Among 16 crystals of four elements, one with a maximum zone-centre phonon frequency without LO shift of 647.31 cm⁻¹ within 20.00 cm⁻¹ is sought. The calculations use PET-OMat-S in UPET, one candidate at a time. Below, each candidate is listed with its known mean atomic mass.

```
candidate    structure  mean atomic mass (u)
ZnSiAsP            R3m                 49.84
Nb3VC2N2            Cm                 47.71
LiIn2AgSe4         I-4                 82.54
Hf2SiGeO8           Pm                 48.81
Ga2In2Sb3As       Pmm2                101.16
HfNbAl3C4        P-6m2                 44.49
SrHfSb2S2         P4mm                 95.62
Ce2AlFeO6       P4/mmm                 45.91
ZrCrCN             R3m                 42.31
Zn6TeSe3S2          Cm                 68.41
ZrHf2Si2N5      I4/mmm                 57.44
Zn5Hg2Te6S         R3m                108.98
Ga4SbAs2P           Pm                 72.68
CoIrRuSi6         Imm2                 57.86
HfTaNb2C4          R3m                 74.16
NbCrSi4N6        P-3m1                 28.44
```

Guiding the choice is a rule from earlier results for crystals of four elements: as mean atomic mass rises, maximum zone-centre phonon frequency without LO shift mostly falls.

The search begins with ZrHf2Si2N5, which gives 599.68 cm⁻¹. The value lies below the target. A candidate with a lower mean atomic mass is needed. ZnSiAsP, at 49.84 u, gives 418.37 cm⁻¹. That is further from the target than before, so the mean atomic mass of ZnSiAsP did not predict it well. The search continues. Since the result is too low, NbCrSi4N6 is chosen next for its lower mean atomic mass of 28.44 u, and it gives 714.49 cm⁻¹. From the last two results, a straight line points to a mean atomic mass of about 33.29 u. Closest to that is ZrCrCN, with 42.31 u, which gives 633.81 cm⁻¹. Being within the tolerance, this crystal concludes the search.